# A search among crystals of space group R-3m for a prescribed density

The question addressed here is which of 15 crystals of space group R-3m has a density of 12.34 g/cm³, within 0.50 g/cm³. The density is calculated with PBEsol in VASP, one candidate at a time. The mean atomic mass of each candidate is already known and is listed below.

```
candidate  mean atomic mass (u)
SrP2C                        40
MnW                         119
Ca2AuBrO2                    65
Ta3W2C5                      97
Al4Ag                        43
MgPb3S4                      97
Ir4SiGe                     145
Ru3W                        122
GaCuO2                       41
Ag2Ge2O3                     58
CoSn                         89
Ti4WC5                       44
LiGaS2                       35
Co2Ni2Pt                     86
Ti2AlC                       34
```

In earlier results for crystals of space group R-3m, the mean atomic mass and the density mostly rise together: a higher mean atomic mass goes with a higher density. This is used to select candidates.

Starting with Ag2Ge2O3, the calculation gives a density of 6.83 g/cm³. With the value too low, Ta3W2C5 is chosen next for its higher mean atomic mass of 97 u. Its result is 15.09 g/cm³. A straight line through the last two results puts the target at a mean atomic mass of about 84 u. Co2Ni2Pt comes nearest among those left, at 86 u. It gives 12.26 g/cm³. This crystal is therefore the one sought, and the search ends.